I wanted to find out which of 10 crystals that contain calcium had a refractive index at 589 nm with excitons of 1.96, within 0.02. The candidates were calculated one at a time with HSE06+BSE in VASP. All crystals had first been relaxed with r2SCAN, and these structures were then used for the calculations. The table below lists the energy of the first bright exciton of each candidate, taken from earlier calculations.

```
candidate  structure  first bright exciton (eV)
CaCl2           Pnnm                        5.8
CaCl2           Pbcn                        6.0
Ca3MgO4         Pmmm                        5.1
Ca2Nb2O7        C2/m                        4.3
Ca3PbF8        Pm-3m                        5.6
CaF2           P-62m                        8.0
SrCaTi2O6         R3                        4.4
CaSiN2         I-42d                        5.1
CaTiO3           R-3                        4.5
CaPb3F8        Pm-3m                        4.8
```

Among crystals that contain calcium, a higher energy of the first bright exciton had mostly come with a lower refractive index at 589 nm with excitons in earlier results, so this trend was followed when picking candidates.

The first candidate was CaTiO3, with a calculated refractive index at 589 nm with excitons of 2.20.

Because the result was too high, the search turned to a higher energy of the first bright exciton. CaCl2 (Pnnm), with an energy of the first bright exciton of 5.8 eV, gave 1.85.

A straight line through the last two results put the target at an energy of the first bright exciton of about 5.4 eV. Of the remaining candidates, Ca3PbF8 came closest, with 5.6 eV, and it gave 1.68.

The result for Ca3PbF8 did not follow the rule of thumb and moved away from the target. Other factors besides the energy of the first bright exciton must have played a part, and the search went on. To bring the value up, a candidate with a lower energy of the first bright exciton was needed. The choice was CaPb3F8, at 4.8 eV, and its result was 1.95.

This identified the crystal that had been sought, so no more candidates were checked.